The aim is to locate the biaxial strain in the (100) plane for which CoNiSi2 (P4/mmm) has a Fermi velocity of 3.58 ×10⁵ m/s, accurate to 0.02 ×10⁵ m/s, and VASP calculations at the PBEsol level serve this purpose. Because runs can be performed only at -3.6, -2.4, -1.2 and 0 %, the discussion that follows is confined to these settings.

At -2.4 %, the initial calculation yields 3.79 ×10⁵ m/s. Being too high, the value calls for a second run to find the direction, and at -1.2 % this yields 3.97 ×10⁵ m/s. A straight line through the last two runs reaches the target at about -3.8 %, and the nearest available setting, -3.6 %, gives 3.58 ×10⁵ m/s. The result is therefore close enough to the target, and the search concluded after three runs.